The aim is to find the biaxial strain in the (0001) plane at which the mean nearest-neighbour distance of W4Te3Se5 (P3m1) reaches 2.574 Å, to within 0.001 Å. Calculations with PET-MAD-S 1.6+D3(BJ) in UPET 0.3.1 are used for this. Only the following settings can be calculated: -1.5, -0.75, 0, +0.75 and +1.5 %.

Starting at 0 % gives 2.583 Å. Because stretching a crystal usually moves its atoms apart, a value that is too high points towards −1.5 %. That setting yields 2.574 Å. That is close enough to 2.574 Å, and the search finishes here.